# Adjusting the biaxial strain in the (010) plane to obtain a given density in ScNbSn4 (F222)

The aim here is to find the biaxial strain in the (010) plane that gives ScNbSn4 (F222) a density of 7.80 g/cm³ within 0.03 g/cm³. All calculations were done with PBEsol in GPAW. Only 0, +1, +2 and +3 % can be used as settings.

Starting at 0 %, I obtain 8.00 g/cm³.
At this point the result was too high. It is known that stretching a crystal usually lowers its density, so the next run used +1 % and gave 7.87 g/cm³.
A linear estimate from the last two points gives about +1.5 %, so I chose the nearest available setting, +2 %. This yields 7.74 g/cm³.
Between the neighbouring settings +1 % and +2 % the result crosses the target of 7.80 g/cm³, but neither run falls within the tolerance. Of the two, +2 % is closer, at 7.74 g/cm³. Interpolating linearly, I estimate that the target would be reached at about +1.5 %.